### Search over thickness of a film with (10-10) faces for a target band gap of CdO (wurtzite)

Task: find the thickness of a film with (10-10) faces at which CdO (wurtzite) has a band gap of 0.75 eV ± 0.02 eV, using PBE+D3(BJ) in SIESTA 5.4.2. The calculations use structures relaxed previously with PBEsol. Only 6.3, 9.4, 12.6 and 15.7 Å are available as settings for the runs.

Starting point: 12.6 Å, giving 0.34 eV. The result is below the target, and the direction to move is not yet known. A run at 9.4 Å gives 0.47 eV. Right direction, too small a step. The next run is further on, at 6.3 Å, and gives 0.74 eV. That meets the target 0.75 eV within the tolerance. Search complete after three runs.